Cd (hcp): finding the pressure that gives a chosen volume per atom

The task is to find the pressure that gives Cd (hcp) a volume per atom of 19.781 Å³, to within 0.080 Å³. The volume per atom is calculated with PBEsol in VASP 6.6.1. Runs are possible at 0, 2, 4 and 6 GPa and at no other setting.

The first run, at 2 GPa, gives 20.245 Å³. At this stage the value is too high. Because pressure lowers the volume per atom, the search moves to 4 GPa. The result is 19.729 Å³. The tolerance is satisfied. The search therefore ends. An interpolation between the runs places the exact value of 19.781 Å³ near 3.80 GPa.